# MgCdGeSnO6 (R3): choosing the strain along [1-100] under uniaxial stress to reach a target mean nearest-neighbour distance

The question here is at which strain along [1-100] under uniaxial stress the mean nearest-neighbour distance of MgCdGeSnO6 (R3) reaches 1.9673 Å, within 0.0004 Å. We answer it with PET-MAD-S 1.6 calculations in UPET. For this question the available settings are -2, -1, 0, +1 and +2 %. Intermediate values cannot be run.

At 0 %, the first calculation gives 1.9652 Å. The result so far is too low, and stretching a crystal usually moves its atoms apart. On that basis the search continues with +2 %, which returns 1.9673 Å. This is within the tolerance, so the search ends here.